For Se (P3_121), the biaxial strain in the plane normal to [001] is changed until the volume per atom is 28.93 Å³, within 0.10 Å³. All runs are done with r2SCAN in the unnamed code. Only the values -0.57, 0, +0.93, +0.95 and +3.4 % can be sampled in the calculations.

The search begins at 0 %, which gives 29.25 Å³. The value so far is too high. We know that stretching a crystal usually gives it more volume. The next run therefore used -0.57 %. It gave 28.98 Å³. The value is within the tolerance. No further runs are needed. The search took two runs.